Searching crystals that contain calcium for a chosen formation energy

We search 13 crystals that contain calcium for a formation energy of -2.51 eV/atom, within 0.07 eV/atom. Candidates are calculated one by one with r2SCAN in VASP. From earlier calculations, the candidates have these mean nearest-neighbour distances:

| candidate | structure | mean nearest-neighbour distance (Å) |
|---|---|---|
| Ca2ScVO6 | P4/mmm | 2.05 |
| SrCaC2O6 | Pmc2_1 | 1.52 |
| SrCaPCl | P4/mmm | 2.88 |
| CaGe2O5 | P-1 | 1.84 |
| Ca2ScTaO6 | P4/mmm | 2.11 |
| Ba3Ca3AlBiO2 | P-4m2 | 2.73 |
| CaHfN2 | R-3m | 2.29 |
| BaCaZr2O6 | I-42m | 2.20 |
| CaPb2 | P6_3/mmc | 3.32 |
| Ca2YNbO6 | Cc | 2.07 |
| Ca3GaO | Pm-3m | 2.59 |
| CaRuO3 | I4/mcm | 2.06 |
| Ca2SiO4 | I4/mmm | 1.95 |

For crystals that contain calcium, earlier results show that a larger mean nearest-neighbour distance mostly goes with a higher formation energy. This guides the choice. First comes CaGe2O5, with a result of -2.32 eV/atom. Since the value is too high, the next candidate has a smaller mean nearest-neighbour distance. That is SrCaC2O6, with 1.52 Å. Its result is -2.47 eV/atom. So this crystal is the one. The search took two runs.